At which biaxial strain in the (0001) plane does the density of La2SeO2 (P-3m1) come to 6.36 g/cm³, within 0.02 g/cm³? This is determined with PBE in VASP. Calculations are available only at -3, -2, -1 and 0 %.

Starting at −1 %, the result is 6.25 g/cm³. As stretching a crystal usually lowers its density and the result so far is too low, the search moves to −3 %, giving 6.41 g/cm³. A straight line through the last two runs reaches the target at about −2.4 %. The nearest available setting, −2 %, gives 6.33 g/cm³. No setting meets the tolerance. The target 6.36 g/cm³ lies between the results for the neighbouring settings −3 % and −2 %, and neither is close enough. The closest is −2 %, with 6.33 g/cm³. Linear interpolation reaches the target at about −2.4 %.

All runs described above are listed below in the order in which they were performed.

```
strain (%)	density (g/cm³)
-1	6.25
-3	6.41
-2	6.33
```